Selection of a crystal by band gap among crystals that contain silicon

Among 15 crystals that contain silicon, one with a band gap of 2.53 eV (tolerance 0.20 eV) is sought. Each candidate is calculated in turn at the revPBE level in Quantum ESPRESSO. Structures were taken from a prior relaxation with PBEsol.

The mean atomic mass of each candidate is already known and is listed below.

| candidate | structure | mean atomic mass (u) |
|---|---|---|
| Pd2SiGe | P2_1/m | 78 |
| Si3GeO8 | C2 | 24 |
| Zr2TiWSi4 | Pmm2 | 66 |
| SiO2 | P3_221 | 20 |
| Si5Sn | P2/m | 43 |
| Y2Si3N4O3 | P-42_1m | 31 |
| NiPdSi2 | P2_1/m | 55 |
| CoRu5Si2Ge | Amm2 | 77 |
| TaSiC2 | Pmm2 | 58 |
| Co2Ni2Si3Ge | Pm | 49 |
| SiGeCO6 | P2 | 23 |
| SiSeS | P1 | 46 |
| SiO2 | rutile | 20 |
| FeSi | P2_13 | 42 |
| Si3Ge | Imm2 | 39 |

In earlier results for crystals that contain silicon, mean atomic mass and band gap mostly change in opposite directions. Candidates are chosen accordingly.

The search starts with Zr2TiWSi4, which gives 0.00 eV. The result falls short of the target. The next candidate has a lower mean atomic mass: SiSeS (46 u), which gives 2.65 eV. The result matches the target, which identifies this crystal as the one sought and ends the search.